We searched 11 crystals that contain indium for one with a band gap of 1.24 eV, to within 0.07 eV. Candidates were calculated one after the other with LDA in CP2K 2026.2. The crystal structures used here had been relaxed beforehand with PBEsol.

The table below lists the mean atomic mass of each candidate, which is already known.

| candidate | structure | mean atomic mass (u) |
|---|---|---|
| Sc3AlIn2N6 | P31m | 39.6 |
| Sc3In2N5 | I4/mmm | 43.5 |
| Sc2AlInS6 | R3 | 42.4 |
| AlInCu2O4 | Imm2 | 41.6 |
| Ga2In3As2P3 | R3m | 72.7 |
| LaIn2Ni | Cmmm | 106.8 |
| Sc3In2N5 | Immm | 43.5 |
| Sc3InO6 | Pc | 34.6 |
| YSc4InN6 | C2/m | 39.0 |
| Al3InP4 | Pm | 40.0 |
| GaInTeSe | Ima2 | 97.8 |

Among crystals that contain indium, a higher mean atomic mass mostly goes with a smaller band gap, according to earlier results. This guides which candidate to try next.

1. We started with Ga2In3As2P3, which gives 0.00 eV.
2. The value lies below the target. A crystal with a lower mean atomic mass is therefore next: Sc3In2N5 (Immm), whose mean atomic mass is 43.5 u. It gives 0.89 eV.
3. This is below the target, so we turned to Sc3InO6, whose mean atomic mass of 34.6 u is lower. Its result is 3.70 eV.
4. The linear estimate based on the last two results is a mean atomic mass of about 42.4 u. We therefore calculated Sc2AlInS6, whose mean atomic mass of 42.4 u is the closest among those left, and obtained 1.21 eV.

This crystal is the one we were looking for, and the search ends here.